## Searching films with (001) faces that contain oxygen for a chosen work function

Target: a work function of 4.8 eV, within 0.1 eV. The candidates are 8 films with (001) faces that contain oxygen. We run PBE calculations in VASP, one crystal after another.

For each candidate, the mean nearest-neighbour distance is known from earlier calculations. The table lists these values.

```
candidate      crystal structure                     film  mean nearest-neighbour distance (Å)
BaAgO2(001)                 Cmcm                    6.6 Å                                2.190
Mn3Cu2O5(001)                  –  11 Å, Cu at the surface                                2.029
ZnBi2O6(001)            P4_2/mnm                   14.9 Å                                2.090
NiO(001)               rock salt                   12.6 Å                                2.055
Sr2VO4(001)               I4/mmm                   12.8 Å                                2.129
Sr2CrO4(001)              I4/mmm                   12.7 Å                                2.119
Sr2AgO4(001)              I4/mmm                   12.5 Å                                2.190
VO2(001)                  rutile                    7.1 Å                                1.836
```

Among films with (001) faces that contain oxygen, a larger mean nearest-neighbour distance mostly goes with a smaller work function. This comes from earlier results. It helps us pick the next candidate.

1. The search begins with Mn3Cu2O5(001), which gives 4.5 eV.
2. This is too low. So we pick a crystal with a smaller mean nearest-neighbour distance: VO2(001), at 1.836 Å. It gives 4.9 eV.

This is the crystal the search was after. It took two runs to find it.